This search looks for the pressure that gives Ti2AlCu (Cmmm) a density of 5.14 g/cm³, within 0.01 g/cm³. All runs use optB88-vdW in CP2K 2026.2. The available settings are 0, 2, 4 and 6 GPa, and no others can be run.

We start at 4 GPa and get 5.22 g/cm³. The value so far is too high. Since pressure raises the density, the next setting to try is 2 GPa, and it gives 5.14 g/cm³. This is close enough to the target of 5.14 g/cm³, which ends the search after two runs.